### Search for the pressure that gives LaSi (Pnma) the wanted density

For LaSi (Pnma), the pressure was sought at which the calculated density equals 5.88 g/cm³ within 0.01 g/cm³. All runs used PBEsol in VASP 6.6.1. At 0, 1, 2, 3 and 4 GPa, and at no other setting, runs could be performed.

Starting at 2 GPa, the calculation yields 5.75 g/cm³.

So far the result is too low, and pressure raises the density. The search therefore moves to 4 GPa, where the value is 5.88 g/cm³. The result meets the target of 5.88 g/cm³ within the tolerance, which ends the search.